## Biaxial strain in the (001) plane needed for a chosen Fermi velocity in NbCoAgRh (Pmmm)

Question: at which biaxial strain in the (001) plane does the Fermi velocity of NbCoAgRh (Pmmm) reach 3.737 ×10⁵ m/s, within 0.020 ×10⁵ m/s? We answer this with PBEsol calculations in VASP 6.6.1. Only the settings 0, +1, +2 and +3 % are available for runs.

We start at +3 %. The result is 3.502 ×10⁵ m/s. Run one sat at the edge of the available settings. The value it gave was too low. So the search can only move one way from here. Next up is +2 %, which gives 3.592 ×10⁵ m/s.

A straight line through the last two runs reaches the target at about +0.4 %. The nearest available setting is 0 %, which gives 3.768 ×10⁵ m/s. The target lies between the results at 0 % and +2 %. So the next run is at +1 %, between them. It gives 3.685 ×10⁵ m/s. No setting reaches the target of 3.737 ×10⁵ m/s. The results for 0 % and +1 % lie on either side of it. Neither is within the tolerance. The closest is 0 %, with 3.768 ×10⁵ m/s. A straight line between the two results reaches the target at about +0.4 %.

The runs above are summed up in the next table. Rows follow the order of the runs.

| strain (%) | mean Fermi velocity (×10⁵ m/s) |
|---|---|
| 3 | 3.502 |
| 2 | 3.592 |
| 0 | 3.768 |
| 1 | 3.685 |